This search goes through 10 films that contain nitrogen to find an ionisation energy of 5.782 eV within 0.100 eV. The calculations use PBEsol in GPAW, one candidate at a time.

The table below gives the mean nearest-neighbour distance of each candidate. All values come from earlier calculations.

| candidate | crystal structure | film | mean nearest-neighbour distance (Å) |
|---|---|---|---|
| ZrSiN2F2(010) | Fdd2 | 4.9 Å | 1.745 |
| ScN(110) | rock salt | 6.3 Å | 2.067 |
| TaNO(010) | P2_1/c | 10.1 Å | 1.983 |
| AlN(001) | rock salt | 10.1 Å | 2.017 |
| ZnGeN2(010) | P2_1/c | 6.4 Å | 1.852 |
| CdGeN2(11-20) | P3m1 | 6.6 Å | 1.908 |
| KCSN(010) | Pbcm | 13.1 Å | 1.712 |
| ScInN2(001) | I4_1/amd | 6.8 Å | 2.201 |
| AlB2N3(010) | Cc | 4.0 Å | 1.478 |
| SiN2(001) | Pa-3 | 11.1 Å | 1.594 |

Earlier results are available for films that contain nitrogen. They show that the ionisation energy mostly falls as the mean nearest-neighbour distance rises, so a larger mean nearest-neighbour distance points to a lower ionisation energy. This guides the selection. Candidate 1 is ZrSiN2F2(010). Its ionisation energy is 6.281 eV. The value lies above the target. The next choice is ZnGeN2(010), with a larger mean nearest-neighbour distance of 1.852 Å. It gives 5.832 eV. This crystal is the one that was sought. Its value matches the target of 5.782 eV within the tolerance.